Using UPET with PET-OMat-S+D3(BJ), shear modulus is calculated candidate by candidate to find which of 8 crystals that contain antimony reaches 19.25 GPa within 2.00 GPa.

Previously calculated values of the mean nearest-neighbour distance for all candidates are collected in the table that follows.

```
candidate        structure  mean nearest-neighbour distance (Å)
InBSbP                P3m1                                2.191
AlSb           zinc blende                                2.665
Sb4As4Te6Se5S          P-1                                2.741
Co4SbAs3S4              R3                                2.288
Al3In3SbAs3P2         P31m                                2.490
Al5Ga3Sb7As             P1                                2.603
BiSbSeS2               R3m                                2.787
TaNb2Sb3                Cm                                2.775
```

Earlier results for crystals that contain antimony indicate that those with a larger mean nearest-neighbour distance mostly have a lower shear modulus, which is used to guide the search. For AlSb, the first candidate, the calculated shear modulus is 28.20 GPa. A larger mean nearest-neighbour distance is needed, and Sb4As4Te6Se5S (2.741 Å) is calculated next, returning 19.86 GPa. With this, the crystal sought is found after two runs.